Candidates among crystals that contain selenium for a specified effective hole mass

I search 11 crystals that contain selenium for an effective hole mass of 0.160 mₑ ± 0.020 mₑ, calculating one candidate after another with PBEsol+D3 in SIESTA 5.4.2. For each candidate, the minimum direct gap is already known from earlier calculations:

```
candidate,structure,minimum direct gap (eV)
Zn2TeSe,Pmn2_1,1.0
GaIn3Se3S,P3m1,0.3
Mg5Te4Se,I-4,2.5
Mg2AlCuSe4,I-42m,1.6
Zn2HgTe2Se,I-4m2,0.4
Cd2TeSe,Pmn2_1,0.5
Zn2HgSe2S,I-4m2,0.6
Al4Te2SeS,P3m1,1.1
Mg4TeSe3,P-43m,2.2
Zn2TeSe,P3m1,0.6
InSe,P6_3/mmc,0.3
```

Earlier results for crystals that contain selenium show that those with a larger minimum direct gap mostly have a larger effective hole mass. I use this to guide the choice.

1. First, Mg4TeSe3: 0.474 mₑ.
2. The result is above the target. Next is Zn2TeSe (Pmn2_1), whose minimum direct gap is smaller at 1.0 eV. It gives 0.236 mₑ.
3. Above the target, so the next candidate should have a smaller minimum direct gap. Zn2HgSe2S, at 0.6 eV, gives 0.167 mₑ.

It matches the target of 0.160 mₑ, and I stop after three runs.